**Dependence of the transverse strain of SiGe2Sn (Cm) on strain along [100] under uniaxial stress**

At what strain along [100] under uniaxial stress does the transverse strain of SiGe2Sn (Cm) come to -0.820 %, within 0.090 %? Calculations with GFN1-xTB in tblite 0.8.0 answer this. Values exist only at -3, -1.5, +1.5 and +3 %, with no intermediate settings.

At -3 % the result is 0.878 %. The value so far is too high. Since a crystal that is stretched in one direction usually shrinks across it, the next run uses +1.5 %, which gives -0.416 %.

A straight line through the last two runs reaches the target at about +2.9 %, and the nearest available setting, +3 %, gives -0.839 %. As this lies within the tolerance, no further runs are needed. The search took three runs.

The runs described above are listed below in the order performed.

```
strain (%)  transverse strain (%)
-3                          0.878
1.5                        -0.416
3                          -0.839
```